**Setting the Drude plasma energy of In (I4/mmm) by pressure**

The aim here is to find the pressure at which In (I4/mmm) has a Drude plasma energy of 10.79 eV, give or take 0.02 eV. Each run uses PBEsol in the unnamed plane-wave code. The available settings are limited to 0, 0.5, 1 and 2 GPa.

Run one is at 0 GPa and comes out at 10.73 eV.

Run one used an extreme setting, and its value was too low. That leaves settings on one side only, and 1 GPa comes next, giving 10.94 eV.

A straight line through the last two runs reaches the target at about 0.29 GPa. The nearest available setting is 0.5 GPa, which gives 10.83 eV.

None of the available settings works. Results for 0 GPa and 0.5 GPa lie on either side of 10.79 eV, and there is no setting in between. Of the two, 0.5 GPa is closer at 10.83 eV, and a straight-line estimate reaches 10.79 eV at about 0.30 GPa.